This search looks for the biaxial strain in the (10-10) plane at which the volume per atom of Al11InO17 (P6_3/mmc) equals 10.985 Å³, with a tolerance of 0.020 Å³. The calculations are done with r2SCAN in the unnamed code. The accessible settings are limited to -1, 0, +1 and +2 %.

The search begins at −1 %, which gives 10.543 Å³. It is established that stretching a crystal usually gives it more volume. With the value so far too low, the search continues at +1 %. The result is 10.842 Å³.

By a linear estimate from the two most recent runs, the target lies at about +2.0 %. At +2 %, the nearest available setting, the result is 10.996 Å³. The target was 10.985 Å³. This result is within the tolerance, so no further run is needed.